Films that contain oxygen: search for a set electron affinity

The target was an electron affinity of 4.75 eV, within 0.20 eV, among 10 films that contain oxygen. Each candidate was calculated separately with HSE06 in VASP. The geometries used here came from an earlier relaxation with LDA.

Values of the band gap, taken from earlier calculations, were available for all candidates and are listed below.

```
candidate,crystal structure,film,band gap (eV)
NbAlO4(100),Cmmm,9.5 Å,0.659
BaSrSnO4(001),–,"13 Å, Sr at the surface",4.225
MgO(001),–,"8 Å, O at the surface",4.960
HfO2(100),–,"9 Å, Hf at the surface",4.605
AgTcO4(001),I4_1/a,11.1 Å,2.159
ScInCu2O4(010),C2/m,6.4 Å,2.097
Hf3Ti2O10(100),–,"9 Å, Ti at the surface",3.121
SiSe2O6(010),P2_1/c,6.5 Å,3.799
InGaZnO4(11-20),R3m,6.6 Å,3.290
Zr2Hf3O10(100),–,"9 Å, Zr at the surface",4.471
```

In earlier results for films that contain oxygen, those with a larger band gap had mostly shown a smaller electron affinity. The candidates were selected on this basis. First, Zr2Hf3O10(100) was calculated, giving 1.49 eV. The value lay below the target. ScInCu2O4(010), with a smaller band gap of 2.097 eV, was calculated next and gave 3.08 eV. The result fell short of the target, and NbAlO4(100), whose band gap was 0.659 eV, was chosen for its smaller band gap. It gave 6.62 eV. The search ended without a match. From the results so far and the rule that guided the search, the wanted crystal was expected to have a band gap between 0.659 eV and 2.097 eV, but none of the untried candidates fell in that range. The closest result was that of ScInCu2O4(010), at 3.08 eV.